TiSe5 (Cmcm): setting the density by biaxial strain in the (010) plane

The question is which biaxial strain in the (010) plane brings the density of TiSe5 (Cmcm) to 4.94 g/cm³, within 0.01 g/cm³. Calculations with rev-vdW-DF2 in Quantum ESPRESSO answer it. The available settings are -1.2, 0, +1.2 and +2.4 %. No others can be run.

Run one is at +2.4 %. It gives 4.84 g/cm³. The value so far is too low. It is known that stretching a crystal usually lowers its density. This points to +1.2 %. The run there gave 4.94 g/cm³. This is within the tolerance. The search ends.